### On the biaxial strain in the (0001) plane required for a prescribed mean nearest-neighbour distance of CdHgS2 (P3m1)

The question addressed here is at which biaxial strain in the (0001) plane the mean nearest-neighbour distance of CdHgS2 (P3m1) reaches 2.5319 Å, within 0.0003 Å. It is answered by Stillinger-Weber calculations in LAMMPS 22 Jul 2025. The set of settings at which runs are possible is limited to -1.2, 0, +1.2 and +2.4 %.

The initial run is made at 0 % and yields 2.5292 Å.

The current value is too low. It is known that stretching a crystal usually moves its atoms apart. The search therefore moves to +1.2 %, which yields 2.5318 Å.

This value meets the target of 2.5319 Å within the tolerance, and no further run is needed.